The aim is to find, among 8 crystals that contain iron, one with a minimum direct gap of 0.18 eV, within 0.03 eV. Candidates are calculated one after another with WC in FLEUR MaX-R8.1. The structures come from an earlier relaxation with r2SCAN. The mean atomic mass of every candidate is known beforehand:

| candidate | structure | mean atomic mass (u) |
|---|---|---|
| FeSbO2F2 | C2/c | 41.27 |
| NbFeP | half-Heusler | 59.91 |
| NbFeBi | half-Heusler | 119.24 |
| FeAs2 | Pnnm | 68.56 |
| Ga3Fe | P4_2/mnm | 66.25 |
| FeSi | P2_13 | 41.97 |
| FeB2 | Pnma | 25.82 |
| NbFeSb | half-Heusler | 90.17 |

Previous results for crystals that contain iron suggest a link: a higher mean atomic mass mostly comes with a larger minimum direct gap. The choice of candidates follows this.

FeAs2 is calculated first. The result is 0.44 eV. The result is above the target. A crystal with a lower mean atomic mass is next, FeSi at 41.97 u, and it gives 0.17 eV. The result meets the target value 0.18 eV. This crystal is the one sought, found after two runs.